Calculations with PET-OMAD-S in UPET 0.3.1 are used to find at which biaxial strain in the (001) plane the density of MgS (rock salt) comes to 2.783 g/cm³, within 0.010 g/cm³. The available settings are -3, -1.5, 0, +1.5 and +3 %. No other settings can be run.

The search begins at 0 %, which gives 2.697 g/cm³. So far the value is too low. We know that stretching a crystal usually lowers its density. The search therefore moves to -1.5 % and obtains 2.759 g/cm³.

We go further in the same direction, to -3 %. The result is 2.818 g/cm³. Between -3 % and -1.5 % there is no further setting to try. Their results enclose 2.783 g/cm³, yet neither is within the tolerance. The closer one is -1.5 %, at 2.759 g/cm³. A linear estimate places the target near -2.1 %.